**The share of Ba replaced by Sr at which BaSiN2 (Cmce) attains a chosen formation energy**

The aim here is to find the share of Ba replaced by Sr at which BaSiN2 (Cmce) has a formation energy of -1.3314 eV/atom to within 0.0020 eV/atom. We address this with PBEsol in VASP 6.6.1. Runs are available at 0, 25, 50, 75 and 100 % and at no other settings.

At 75 %, the starting point, the result is -1.3096 eV/atom.

This is too high. We needed a second point to see which direction helps and chose 25 %, which gives -1.2896 eV/atom.

That step moved away from the target, so we turned around and tried 100 %, which yields -1.3315 eV/atom.

This is close enough to -1.3314 eV/atom to satisfy the tolerance, and the search stops at this point.